Selecting among crystals of space group Pm by mean nearest-neighbour distance

Calculations with PET-MAD-S 1.6 in UPET are used to search 9 crystals of space group Pm for one with a mean nearest-neighbour distance of 2.6292 Å, within 0.0300 Å. Only one candidate is calculated at a time. For all candidates, the mean atomic mass is known in advance. The values are as follows.

```
candidate	mean atomic mass (u)
TiTaSi2	71
Si3GeSn2N8	36
Ni2PdPtSi4	66
ZrHfTi2Ir4Si4	104
ZnBeCd2Se4	77
In3Cu2Ag5	101
MgZn3O4	36
Ga2In2SbAs2P	84
AlCuAg4	87
```

The selection is guided by earlier results for crystals of space group Pm, in which a higher mean atomic mass mostly accompanies a larger mean nearest-neighbour distance.

A first calculation is made for ZnBeCd2Se4, giving 2.3986 Å.

A value below the target calls for a crystal with a higher mean atomic mass. The choice falls on In3Cu2Ag5 (101 u), which yields 2.7246 Å.

Drawing a straight line through the two most recent results places the target near a mean atomic mass of 94 u. The candidate closest to this is AlCuAg4 (87 u), which yields 2.7228 Å.

A value above the target calls for a crystal with a lower mean atomic mass. The choice falls on Ga2In2SbAs2P (84 u), which yields 2.4899 Å.

On the basis of the results obtained and the rule used to guide the search, the required crystal is expected to have a mean atomic mass between 84 u and 87 u. None of the candidates not yet calculated falls within this interval. The closest value found is that of AlCuAg4, 2.7228 Å, and the search is therefore ended after four runs.